This section determines the share of S replaced by Se at which La2S2O (Pnma) attains a formation energy of -2.68 eV/atom, within 0.01 eV/atom, using PBEsol calculations carried out in VASP. Calculations are available at 0, 12.5, 50, 75 and 100 % and at no other settings.

The search opens with a run at 100 %, which gives -2.60 eV/atom. Too high a value from the first run, made at the end of the available range, leaves only one direction open. The next run therefore uses 75 % and gives -2.62 eV/atom. The change was right in direction but too small. A run at 50 %, further along, yields -2.67 eV/atom. The target of -2.68 eV/atom is thereby met within the tolerance, after three runs in all.